How the strain along [010] under uniaxial stress must be set to reach the wanted transverse strain in Zn3TeSeS (Imm2)

The transverse strain of Zn3TeSeS (Imm2) is to be brought to 0.447 %, within 0.090 %, by choosing the strain along [010] under uniaxial stress. Each run is a PBEsol calculation in VASP. Restrict the search to -3, -1.5, +1.5 and +3 %, since these are the only settings at which runs can be carried out.

Starting at +3 %, the calculation gives -0.920 %.
The value so far is too low. Since a crystal that is stretched in one direction usually shrinks across it, the next setting to try is -1.5 %, which gives 0.450 %.
The result agrees with the target of 0.447 % within the tolerance, so no further runs are needed.